## Screening of crystals of four elements for a set Debye temperature

MACE-MPA-0 calculations in MACE are run one candidate at a time to find which of 14 crystals of four elements has a Debye temperature of 374 K, within 10 K.

For the candidates, earlier calculations provide the mean nearest-neighbour distance listed here.

```json
[
  {"candidate": "YScGaN3 (P3m1)", "mean nearest-neighbour distance (Å)": 2.2537},
  {"candidate": "LiMgPtSn (F-43m)", "mean nearest-neighbour distance (Å)": 2.8098},
  {"candidate": "Zr6FeTeS (P-6)", "mean nearest-neighbour distance (Å)": 2.6862},
  {"candidate": "TiTaNb2O8 (Pmmm)", "mean nearest-neighbour distance (Å)": 2.0166},
  {"candidate": "LaTi2AgO6 (P4/mmm)", "mean nearest-neighbour distance (Å)": 2.1081},
  {"candidate": "Ba2TaBiO6 (C2/m)", "mean nearest-neighbour distance (Å)": 2.1977},
  {"candidate": "CoNi2Si3Ge3 (Imm2)", "mean nearest-neighbour distance (Å)": 2.3986},
  {"candidate": "Mg2ZnHg3O6 (C2/m)", "mean nearest-neighbour distance (Å)": 2.0442},
  {"candidate": "GaB2AsN4 (Pm)", "mean nearest-neighbour distance (Å)": 1.6789},
  {"candidate": "Sr2ZrHfO6 (P4mm)", "mean nearest-neighbour distance (Å)": 2.1957},
  {"candidate": "BaSnSeO2 (P4/mmm)", "mean nearest-neighbour distance (Å)": 2.4669},
  {"candidate": "ZrHfTi4N6 (Pm)", "mean nearest-neighbour distance (Å)": 2.1515},
  {"candidate": "TiNbSiC (R3m)", "mean nearest-neighbour distance (Å)": 2.2827},
  {"candidate": "K6TaNbSe16 (C2)", "mean nearest-neighbour distance (Å)": 2.6335}
]
```

The choice is guided by earlier results for crystals of four elements: those with a larger mean nearest-neighbour distance mostly have a lower Debye temperature.

Starting with K6TaNbSe16, the Debye temperature comes out as 133 K. Too low. Next comes ZrHfTi4N6, whose mean nearest-neighbour distance is smaller at 2.1515 Å, and it gives 661 K. A straight line through the last two results puts the target at a mean nearest-neighbour distance of about 2.4135 Å. Of those left, CoNi2Si3Ge3 comes nearest (2.3986 Å), and it gives 367 K. This matches the target of 374 K within the tolerance, and after three runs the crystal sought has been found.